Among 10 films that contain aluminium, which one has an electron affinity of 4.39 eV, to within 0.08 eV? Candidates are calculated one after the other with MS2 in VASP. Prior to these calculations, all structures were relaxed with r2SCAN. Values of the band gap from earlier calculations are available for each candidate and are shown in the table below.

| candidate | crystal structure | film | band gap (eV) |
|---|---|---|---|
| AlIn2SbAs2(010) | Imm2 | 8.6 Å | 0.82 |
| Al4AsP3(010) | Cm | 9.8 Å | 1.33 |
| Al4Sb2AsP(010) | Cm | 10.4 Å | 0.78 |
| Al2InBP4(11-20) | P3m1 | 9.4 Å | 1.29 |
| AlBPN(11-20) | P3m1 | 7.9 Å | 2.10 |
| Al2O3(100) | C2/m | 11.6 Å | 4.87 |
| AlN(10-10) | P6_3/mmc | 14.3 Å | 2.14 |
| Al3Ga2Sb5(11-20) | R3m | 8.7 Å | 0.89 |
| AlInAs2(11-20) | P3m1 | 8.3 Å | 1.70 |
| KAlMo2O8(10-10) | P-3m1 | 9.7 Å | 0.67 |

For films that contain aluminium, previous results indicate that the electron affinity is mostly smaller where the band gap is larger. The next candidate is chosen on this basis.

The first candidate is Al2InBP4(11-20), whose electron affinity comes out as 3.87 eV. Being below the target, this result points to a crystal with a smaller band gap. KAlMo2O8(10-10), whose band gap is 0.67 eV, gives 5.93 eV. Being above the target, this result points to a crystal with a larger band gap. Al3Ga2Sb5(11-20), whose band gap is 0.89 eV, gives 4.07 eV. Since the result falls short of the target, the next candidate should have a smaller band gap. Al4Sb2AsP(010), at 0.78 eV, is selected and yields 4.43 eV. With this result the search is complete after four runs. The crystal matches 4.39 eV within the tolerance.